Search over biaxial strain in the (010) plane for a target strain normal to the plane in Al2O3 (Pna2_1)

Task: find the biaxial strain in the (010) plane at which the strain normal to the plane of Al2O3 (Pna2_1) reaches 0.983 %, within 0.200 %. Calculations use r2SCAN in VASP 6.6.1. No settings other than -2.4, -1.2, +1.2 and +2.4 % can be run.

The first run, at +2.4 %, gives -1.759 %. The result so far is too low, and a crystal that is stretched in a plane usually gets thinner across it. On that basis the search continues with +1.2 %, which returns -0.917 %. A straight line through the two latest points meets the target near -1.5 %, so -1.2 % is chosen. Result: 0.986 %. The search ends here, since the result is close enough to the target. Total: three runs.